We look for the pressure at which CuAu (P4/mmm) has a mean nearest-neighbour distance of 2.6715 Å, within 0.0050 Å, and run r2SCAN calculations in VASP 6.6.1 to find it. We can run the calculations only at 0, 5, 10 and 20 GPa.

We start at 0 GPa and get 2.6958 Å. With the value too high, we turn to 10 GPa, because pressure usually brings the atoms closer together. This run gives 2.6459 Å. A straight line through the last two points meets the target at roughly 4.9 GPa. At 5 GPa, the nearest setting, we get 2.6688 Å. That is close enough to the target of 2.6715 Å, and the search ends.